Screening crystals that contain tellurium for a wanted density

Which of 11 crystals that contain tellurium has a density of 5.973 g/cm³, within 0.070 g/cm³? To answer this, candidates are calculated one after another with MACE-MPA-0 in MACE 0.3.16. The candidates and their known mean atomic masses are listed in the table.

\begin{tabular}{lrr}
\hline
candidate & structure & mean atomic mass (u) \\
\hline
Cd4HgTe5 & Imm2 & 128.82 \\
Sn4Te2SeS & P2/m & 105.13 \\
NaBiTe2 & I4\_1/amd & 121.79 \\
AgTe2Se & I4/mmm & 110.51 \\
NaGaTeSe & P4mm & 74.82 \\
Ge4SnTe2Se3 & I4mm & 90.13 \\
GaInTeSe & P4/mbm & 97.78 \\
GeBiSbTe4 & C2/m & 130.54 \\
Mn2TeSe & P4/mmm & 79.11 \\
Cd2HgTe3 & C222 & 134.70 \\
Sr2CaTe3 & P-3m1 & 99.69 \\
\hline
\end{tabular}

For crystals that contain tellurium, earlier results show that a higher mean atomic mass mostly goes with a higher density, and the choice of candidates followed this trend.

The first calculation, for Ge4SnTe2Se3, gives 5.726 g/cm³.

This is too low, so a crystal with a higher mean atomic mass is next: GaInTeSe, whose mean atomic mass is 97.78 u. It gives 5.532 g/cm³.

The result of GaInTeSe goes against the rule of thumb and lies further from the target, so the mean atomic mass does not explain everything. The search continues. Since the value is too low, the next candidate is AgTe2Se, with a higher mean atomic mass of 110.51 u. Its result is 6.949 g/cm³.

The last two results give a linear estimate of about 101.74 u for the mean atomic mass. Among the candidates left, Sr2CaTe3 is closest with 99.69 u, and its result is 4.575 g/cm³.

A straight line through the last two results puts the target at a mean atomic mass of about 106.06 u. Of the remaining candidates, Sn4Te2SeS comes nearest (105.13 u), and it gives 5.924 g/cm³.

The result matches the target of 5.973 g/cm³ within the tolerance, so this crystal is the one sought.